Effect of strain along [11-20] under uniaxial stress on the minimum direct gap of WS2 (R3m)

Sought here is the strain along [11-20] under uniaxial stress at which WS2 (R3m) attains a minimum direct gap of 2.02 eV, within 0.01 eV, as calculated with PBE+D3(BJ) in VASP. At present, runs can be set up at -1.6, -0.8, 0, +0.8 and +1.6 % only.

At 0 %, the first run gives 1.93 eV. This is below the target, and one run does not show which way to go, so a second run is made at +0.8 %. It gives 1.88 eV.

The last two runs, joined by a straight line, point to about -1.44 %. Taking the nearest setting, -1.6 %, gives 2.02 eV. With this, the search is complete after three runs.